Finding the biaxial strain in the (11-20) plane that gives Nb4VC5 (R-3m) a chosen mean nearest-neighbour distance

In this example we want to find the biaxial strain in the (11-20) plane at which the mean nearest-neighbour distance of Nb4VC5 (R-3m) comes to 2.161 Å, within 0.002 Å. We answer this with calculations using PBEsol in the unnamed plane-wave code. Only -1, 0, +1 and +2 % are available as settings for the runs, and any answer must be chosen from among them.

At 0 %, the starting point of the search, the result is 2.184 Å.

With a value that is too high, we can use what physics tells us to pick the next setting. In this case stretching a crystal usually moves its atoms apart, which points toward −1 %, and that setting gives 2.161 Å. The result lies within the tolerance, which means the search is finished. Reaching 2.161 Å took two runs.